Calculations with GPAW at the r2SCAN level are employed to determine the strain along [100] under uniaxial stress at which the mean nearest-neighbour distance of Al5AsP4 (Imm2) equals 2.3801 Å within 0.0007 Å. Only the settings -3, -2, -1 and 0 % are accessible to the calculations, which restricts the comparison to these points.

The opening run is made at −1 % and returns 2.3779 Å. The result so far was too low, and since stretching a crystal usually moves its atoms apart, the next run used 0 %, which gave 2.3802 Å. As this result falls within the tolerance around the target of 2.3801 Å, the search stopped at this point.